## Finding the pressure at which Ge4Te2SeS (C2/m) reaches a target lattice parameter a

At which pressure does the lattice parameter a of Ge4Te2SeS (C2/m) reach 12.978 Å, within 0.010 Å? Calculations with LDA in CP2K 2026.2 are used to find it. No settings other than 0, 1, 2 and 3 GPa can be run.

A first calculation at 0 GPa yields 13.177 Å.

Value too high. The correction follows from the fact that pressure usually shortens the lattice parameters, so 1 GPa is run next and gives 13.108 Å.

From the last two runs, a linear estimate gives roughly 2.9 GPa. The closest setting that can be used is 3 GPa. It yields 12.977 Å.

This is within the tolerance, and the search ends after three runs.